**The biaxial strain in the (0001) plane required for a chosen mean nearest-neighbour distance in ZnS (P6_3mc)**

Our task is to locate the biaxial strain in the (0001) plane that brings the mean nearest-neighbour distance of ZnS (P6_3mc) to 2.333 Å, within 0.001 Å, by means of PET-OMat-S calculations in UPET. Only the settings -2, -1, 0, +1 and +2 % may be used for runs. Intermediate values are not accessible.

The first run, at 0 %, gives 2.358 Å. As the value found so far is too high and stretching a crystal usually moves its atoms apart, the search continues with -1 %. The result at this setting is 2.345 Å. From a linear estimate based on the last two runs, the target should be reached at about -1.9 %. The run at -2 %, the nearest possible setting, gives 2.333 Å. This lies within the tolerance of the target, and the search ends here after three runs.